Crystals of space group R-3m that contain sulfur: search for a given density

Among 9 crystals of space group R-3m that contain sulfur, we looked for a density of 4.492 g/cm³ to within 0.050 g/cm³, calculating one candidate at a time with SevenNet-0+D3(BJ) in SevenNet 0.13.0. The candidates and their already known mean atomic masses were as follows.

```
candidate  mean atomic mass (u)
MgAl2S4                    29.5
GaS                        50.9
NaLaS2                     56.5
Bi2Te2S                   141.0
BaCaS2                     60.4
NaYbS2                     65.0
Sb2S3                      67.9
Cs2CdS2O6                  48.9
SnS2                       60.9
```

Earlier results had shown that, for crystals of space group R-3m that contain sulfur, the mean atomic mass and density mostly rise together, a higher mean atomic mass going with a higher density. This informed the choice.

We started with BaCaS2, which gave 3.688 g/cm³. Since the result was too low, we chose Sb2S3, with a higher mean atomic mass (67.9 u). Its result was 4.776 g/cm³. A straight line through the last two results put the target at a mean atomic mass of about 65.9 u. The nearest remaining candidate was NaYbS2 (65.0 u), which gave 4.926 g/cm³. The result for NaYbS2 moved away from the target, against the rule of thumb, so the mean atomic mass was not all that counted. The search went on. Since the result was too high, we chose SnS2, with a lower mean atomic mass (60.9 u). Its result was 4.471 g/cm³. This was the crystal we were looking for, so the search ended after four runs.